The task is to find, among 10 crystals of space group P-3m1, a crystal with an effective hole mass of 0.31 mₑ, within 0.05 mₑ. Candidates are calculated one after another with PBEsol in Quantum ESPRESSO.

Values of the band gap from earlier calculations are available for all candidates and are listed below.

```json
[
  {"candidate": "SrCa2As2", "band gap (eV)": 1.4},
  {"candidate": "Li2ZrN2", "band gap (eV)": 1.7},
  {"candidate": "SrCa2Sb2", "band gap (eV)": 1.1},
  {"candidate": "Mg3Te2S", "band gap (eV)": 0.4},
  {"candidate": "K2Al2Sb2O7", "band gap (eV)": 3.4},
  {"candidate": "CaZn2As2", "band gap (eV)": 0.4},
  {"candidate": "RbAgI2", "band gap (eV)": 2.1},
  {"candidate": "MgZn2P2", "band gap (eV)": 0.5},
  {"candidate": "SrCa2P2", "band gap (eV)": 1.5},
  {"candidate": "SrCa2N2", "band gap (eV)": 1.7}
]
```

For crystals of space group P-3m1, earlier results indicate that a larger band gap mostly goes with a larger effective hole mass, and the choice of candidates is guided by this.

We begin with SrCa2N2, which gives 1.43 mₑ.

This is too high, so a crystal with a smaller band gap is chosen next: Mg3Te2S, with a band gap of 0.4 eV. It gives 0.32 mₑ.

Since this is within the tolerance, this crystal is the one that was looked for.